### Which strain along [001] under uniaxial stress gives the wanted density for VO2 (rutile)

At which strain along [001] under uniaxial stress does the density of VO2 (rutile) equal 4.678 g/cm³, within 0.004 g/cm³? Calculations with PBEsol in GPAW 26.7.0 settle it. Settings are fixed in advance. They are -2, -1, 0, +1 and +2 %, and runs are possible at these only.

First run: at +1 %, the value is 4.697 g/cm³. So far the result is too high. Since stretching a crystal usually lowers its density, the search moves to +2 %. That run gives 4.678 g/cm³. This lies within the tolerance. The search took two runs.